For MgSiN2 (P3m1), the thickness of a film with (11-20) faces was sought at which the electron affinity equals 2.94 eV to within 0.01 eV, using the unnamed plane-wave code with PBEsol. No settings other than 6.2, 7.7, 9.3 and 10.8 Å are accessible in the calculations.

An initial calculation at 9.3 Å resulted in 2.97 eV. As the result lies above the target and the trend is not yet known, a second point was calculated at 6.2 Å, with the result 3.10 eV. The last step went the wrong way, so the next run was placed on the other side, at 10.8 Å. It gave 2.93 eV. This lies within the tolerance, and the search was completed.

For reference, the runs described above are tabulated below in order of execution.

| thickness (Å) | electron affinity (eV) |
|---|---|
| 9.3 | 2.97 |
| 6.2 | 3.10 |
| 10.8 | 2.93 |